## How the pressure can be chosen to give Ge11Sn5 (P3m1) a required volume per atom

This section shows how the pressure needed for a volume per atom of 25.8 Å³ in Ge11Sn5 (P3m1) can be found by calculation. We accept a deviation of 0.1 Å³ and use revPBE+D3(BJ) in CP2K 2026.2. Only the settings 0, 1, 2 and 3 GPa are available for the calculations.

The first run, at 0 GPa, gives 26.4 Å³.

The value so far is too high. We know that pressure lowers the volume per atom, so the next setting to try is 1 GPa. It gives 25.9 Å³.

Since this value is close enough to the target of 25.8 Å³, the search is complete. It took two runs.